Task: among 12 crystals of space group I4_1md, find one with a formation energy of −2.24 eV/atom ± 0.09 eV/atom. Each candidate is calculated separately with MACE-MPA-0 in MACE.

For every candidate, the mean nearest-neighbour distance is already available from previous calculations and is listed below.

```json
[
  {"candidate": "Ba2O3", "mean nearest-neighbour distance (Å)": 2.208},
  {"candidate": "TaRhO4", "mean nearest-neighbour distance (Å)": 1.987},
  {"candidate": "NbNO", "mean nearest-neighbour distance (Å)": 1.963},
  {"candidate": "HfSiO4", "mean nearest-neighbour distance (Å)": 1.819},
  {"candidate": "TaMoSi2Ge2", "mean nearest-neighbour distance (Å)": 2.668},
  {"candidate": "NbP", "mean nearest-neighbour distance (Å)": 2.519},
  {"candidate": "Ba2Te3", "mean nearest-neighbour distance (Å)": 3.212},
  {"candidate": "ReMoB2", "mean nearest-neighbour distance (Å)": 2.065},
  {"candidate": "TiSnO4", "mean nearest-neighbour distance (Å)": 1.983},
  {"candidate": "LaAlGe", "mean nearest-neighbour distance (Å)": 2.761},
  {"candidate": "SnSiO4", "mean nearest-neighbour distance (Å)": 1.821},
  {"candidate": "TiMoN", "mean nearest-neighbour distance (Å)": 2.074}
]
```

In earlier results for crystals of space group I4_1md, mean nearest-neighbour distances and formation energies mostly rise together: a larger mean nearest-neighbour distance, a higher formation energy. The selection follows this trend. Starting with HfSiO4, the formation energy comes out at −3.09 eV/atom. Too low, so next comes a crystal with a larger mean nearest-neighbour distance: Ba2O3, at 2.208 Å. It gives −2.19 eV/atom. It meets the target −2.24 eV/atom, and the search ends with this crystal.